Finding a crystal with a given effective hole mass among crystals that contain lead

Here is our question. Which of 10 crystals that contain lead has an effective hole mass of 0.343 mₑ, within 0.030 mₑ? We calculate the effective hole mass for one candidate at a time, using MS2 in VASP 6.6.1. Before these calculations, the structures were relaxed. The method used for that step was PBE. The next table shows one known value per candidate. It is the minimum direct gap, taken from earlier calculations.

| candidate | structure | minimum direct gap (eV) |
|---|---|---|
| Pb7SeS6 | R3m | 1.4 |
| HfPbO3 | I4/m | 2.5 |
| PbZrO3 | I4/m | 2.4 |
| LuTaPb2O6 | R3 | 1.8 |
| PbTiO3 | I4/m | 2.6 |
| SnPbO3 | I4/m | 1.9 |
| Pb2SeS | P3m1 | 1.4 |
| Ti2GePbO6 | I4mm | 2.8 |
| Pb5Te2SeS2 | I4mm | 0.7 |
| MgPbSeS | Pmm2 | 0.5 |

We can use earlier results for crystals that contain lead. In these, a larger minimum direct gap usually comes with a larger effective hole mass. So the minimum direct gap helps us choose.

First we calculate Ti2GePbO6. The result is 0.851 mₑ. The value lies above the target. The next candidate should have a smaller minimum direct gap. PbZrO3 has 2.4 eV, and it gives 1.144 mₑ. With PbZrO3, we got further from the target. The rule of thumb did not work here. Other things besides the minimum direct gap matter. The search goes on. Because the last value is too high, LuTaPb2O6 is chosen next for its smaller minimum direct gap of 1.8 eV, yielding 1.042 mₑ. The result is above what we want. We turn to Pb7SeS6, which has a smaller minimum direct gap of 1.4 eV. Its calculation gives 0.763 mₑ. A straight line through the last two results puts the target at a minimum direct gap of about 0.8 eV. Of the remaining candidates, Pb5Te2SeS2 comes nearest (0.7 eV), and it gives 0.326 mₑ. Here we have found the crystal we were looking for. No more candidates need checking.